## Dependence of the mean nearest-neighbour distance of WTeS (R3m) on pressure

Calculations with PBE+D3(BJ), performed in GPAW, are used to determine the pressure at which WTeS (R3m) attains a mean nearest-neighbour distance of 2.5061 Å, within 0.0007 Å. Runs are restricted to the settings 0, 1, 2 and 4 GPa.

A first calculation at 1 GPa gives a value of 2.5169 Å. At this stage the result was too high. It is known that pressure usually brings the atoms closer together. Accordingly, the search moved to 4 GPa, where the calculated value was 2.5060 Å. This satisfies the tolerance. In total the search comprised two runs.